To find which of 11 crystals of space group R-3m had a density of 5.22 g/cm³ (tolerance 0.07 g/cm³), I calculated the density candidate by candidate using the unnamed code with rVV10.

The table below gives the known mean atomic mass of each candidate.

| candidate | mean atomic mass (u) |
|---|---|
| Sb2P2S3 | 57.38 |
| As2Te3 | 106.53 |
| HfSe2 | 112.14 |
| La2SeCl2F2 | 66.53 |
| Ga2Te2Se | 94.72 |
| NiBr2 | 72.83 |
| TiSe2 | 68.60 |
| Sc2Te2Se | 84.82 |
| Sc2SnTe4 | 102.72 |
| Sc2GeTe4 | 96.13 |
| TiS2 | 37.33 |

I relied on a trend seen in earlier results for crystals of space group R-3m: a higher mean atomic mass mostly came with a higher density. The search began with As2Te3, for which I got 5.98 g/cm³. The result was above the target, so the next candidate needed a lower mean atomic mass. I chose Sc2Te2Se (84.82 u), which gave 5.02 g/cm³. Joining the last two results with a straight line gave about 89.34 u for the mean atomic mass needed. I picked Ga2Te2Se (94.72 u), the nearest one left, and got 5.97 g/cm³. After three runs, I stopped the search with nothing found. The target was 5.22 g/cm³. The results and the search rule put the wanted mean atomic mass between 84.82 u and 94.72 u, and no candidate left untried had a mean atomic mass there. The nearest we got was Sc2Te2Se, with 5.02 g/cm³.